Using PBEsol in VASP, we calculate the effective hole mass of 15 crystals that contain gallium one by one until we find an effective hole mass of 0.334 mₑ within 0.060 mₑ. Before starting, it helps to collect what earlier calculations tell us about the band gap of each candidate:

```
candidate      structure  band gap (eV)
Ga4In2As3P3           P1          0.579
Al9GaIn2N12         P31m          2.030
Al5GaAsPN4            P3          0.550
AlGa3In4As4P4         P1          0.528
ZnGa2Te4             I-4          0.930
Ga3SbO6               R3          1.466
Mg2AlGa3O8          R-3m          3.482
Al2Ga3BN6           P3m1          2.760
Ga5AsP4              R3m          1.240
Al4GaInN6           P3m1          1.423
Cs2LiGaCl6          R-3m          3.133
MgGa2Te2Se2           C2          1.438
Al6GaP7              R3m          1.377
AlGa3TlP5            R3m          0.580
YAlGaN3             P2_1          2.336
```

Previous results for crystals that contain gallium indicate that the effective hole mass is mostly larger when the band gap is larger. That helps us choose among the candidates.

1. Starting with AlGa3In4As4P4, we find an effective hole mass of 0.104 mₑ.
2. The result is below target, so AlGa3TlP5, with a larger band gap of 0.580 eV, is next. It gives 0.216 mₑ.
3. As the value falls short of the target, the next candidate is chosen with a larger band gap. This is ZnGa2Te4 (0.930 eV), which yields 0.190 mₑ.
4. For ZnGa2Te4 the rule of thumb fails, since its result lies further from the target. Other factors besides the band gap matter, and the search continues. With the value too low, the next choice is Al6GaP7, which has a larger band gap of 1.377 eV and gives 0.347 mₑ.

That makes it the crystal we set out to find.